In this exercise we ask at which pressure the band gap of GaInO3 (C2/m) reaches 3.77 eV, within 0.02 eV. We answer it with mBJ calculations in VASP. Keep in mind that the geometries come from an earlier relaxation with r2SCAN. The available settings are limited to 0, 4, 8 and 16 GPa.

At 0 GPa, the first calculation gives 3.57 eV. We began at one end of the range and got a value below the target. The search can only continue in one direction now. Trying 4 GPa gives 3.68 eV. Using a linear estimate through the last two points gives about 7.3 GPa. The nearest setting is 8 GPa, and there the value is 3.76 eV. We are within the tolerance now, and the search stops.